# Finding the strain along [010] under uniaxial stress at which Al5CoNi3Ru (Amm2) reaches a target density

The aim of this numerical experiment is to find the strain along [010] under uniaxial stress at which the density of Al5CoNi3Ru (Amm2) reaches 6.336 g/cm³, within 0.009 g/cm³, using PBE calculations in VASP. Runs are available at -3, -1.5, 0, +1.5 and +3 % and at no other setting.

The first run, at -3 %, gives 6.409 g/cm³. As the current result is too high and stretching a crystal usually lowers its density, the search continues on the side this indicates, with 0 %. That run gives 6.332 g/cm³. Since this falls inside the tolerance, the search ends, after two runs in total. From interpolation between the runs, a value of exactly 6.336 g/cm³ corresponds to a setting of about -0.16 %.